For WMoS4 (P-3m1), we look for the biaxial strain in the (0001) plane that gives a volume per atom of 17.570 Å³, to within 0.020 Å³. Each run is a GFN1-xTB calculation in tblite. Only the settings 0, +0.5, +1 and +1.5 % are open to calculation, and no values in between can be tried.

The first run, at 0 %, gives 17.290 Å³. So far the value is too low. Physics gives a clear hint here: stretching a crystal usually gives it more volume. Following that hint, we move to +0.5 % and obtain 17.433 Å³. The last two points, joined by a straight line, reach the target at about +0.98 %. At +1 %, the nearest setting, the result is 17.581 Å³. This result lies within the tolerance, which completes the search.

All of these runs are gathered in the table that follows, listed in the order in which they were done.

```
strain (%)  volume per atom (Å³)
0                         17.290
0.5                       17.433
1                         17.581
```